## The pressure at which ZnH6C2 (P2_1/c) reaches the density I was after

At which pressure does the density of ZnH6C2 (P2_1/c) come to 2.396 g/cm³, within 0.050 g/cm³? I tried to answer this with rVV10 calculations in VASP 6.6.1. I could only run the calculations at 0, 2, 4 and 8 GPa, so the answer has to come from those settings.

At 0 GPa, the result is 1.857 g/cm³. So far the value was too low. It is well established that pressure raises the density, so the next setting to try was 4 GPa, and it gave 2.265 g/cm³. I moved the right way but fell short, so next came 8 GPa, which gives 2.493 g/cm³. No available setting meets the target of 2.396 g/cm³ within the tolerance. It sits between the results for 4 GPa and 8 GPa, which are neighbours, and the nearer one is 8 GPa at 2.493 g/cm³. Interpolating linearly between the two puts the target at about 6.3 GPa.

The following table collects each of the runs mentioned so far, from first to last.

| pressure (GPa) | density (g/cm³) |
|---|---|
| 0 | 1.857 |
| 4 | 2.265 |
| 8 | 2.493 |